# Screening of crystals of space group Pmm2 for a target minimum optical phonon frequency

We sought, among 9 crystals of space group Pmm2, a crystal with a minimum optical phonon frequency of 10.6 cm⁻¹, within 2.0 cm⁻¹. The minimum optical phonon frequency was calculated for one candidate at a time with r2SCAN in VASP. The following table lists, for each candidate, the bulk modulus established in earlier calculations.

```
candidate	bulk modulus (GPa)
Mg3AsP	53.6
AlGaPN	127.6
AlInAsP	72.8
YZrHf2	82.8
GaInAsP	71.0
AlInBiP	55.7
LuZrHf2	88.7
Hg4Te3S	42.8
Al4As3P	80.1
```

For crystals of space group Pmm2, earlier calculations indicate that the minimum optical phonon frequency is mostly higher where the bulk modulus is higher. This relation informed the order in which candidates were examined.

For GaInAsP, taken first, the result is 70.0 cm⁻¹.

Being above the target, this result points to a lower bulk modulus. Hg4Te3S, with 42.8 GPa, was therefore calculated next and gives 10.7 cm⁻¹.

This is the crystal sought, identified after two runs.